# Shear strain between [0001] and [11-20] required for a given mean nearest-neighbour distance in Ge (P6_3/mmc)

The search determines the shear strain between [0001] and [11-20] at which the mean nearest-neighbour distance of Ge (P6_3/mmc) reaches 2.494 Å to within 0.001 Å, using optB88-vdW calculations in CP2K 2026.2. The computed data cover only the settings 0, +1.5, +3 and +4.5 %.

The search starts at 0 %, with 2.500 Å. With the first run at the end of the range already too high, the remaining candidates lie on one side. Of these, +1.5 % comes next and gives 2.498 Å. A linear estimate places the target at about +4.5 %. The run at the nearest setting, +4.5 %, yields 2.489 Å. By a straight line through the two latest runs, the target lies at about +2.8 %, so +3 % is next, giving 2.494 Å. As this lies within the tolerance, no further runs are needed. The search took four runs.